I looked for the pressure at which NbPb2BiO6 (Pmm2) has a lattice parameter a of 3.9258 Å, allowing 0.0004 Å either way, using r2SCAN+rVV10 in VASP. Please keep in mind that the runs are restricted to 0, 2, 4 and 6 GPa.

The calculation at 6 GPa, the first of the series, gave 3.9341 Å.

With the extreme setting of the first run giving too high a result, every remaining candidate lay on a single side of it. Of these, 2 GPa was tried next, and the calculation returned 3.9259 Å. With this result the target is met within the tolerance, after two runs.